**Transverse strain of BaSrZr2O6 (Amm2) as a function of strain along [001] under uniaxial stress**

The strain along [001] under uniaxial stress at which the transverse strain of BaSrZr2O6 (Amm2) comes to -0.306 %, within 0.060 %, is sought. Calculations were performed with PBEsol in the unnamed code. No settings other than -2.4, -1.2, +1.2 and +2.4 % were considered in the calculations.

A first run is made at -2.4 %. It gives 0.663 %. The next run used -1.2 %, which gave 0.324 %. This setting was chosen on the side indicated by physics, since a crystal that is stretched in one direction usually shrinks across it and the preceding value was too high.

A straight line through the last two runs reaches the target at about +1.0 %. The nearest available setting is +1.2 %, which gives -0.312 %. This value lies within the tolerance, so the search was concluded after three runs.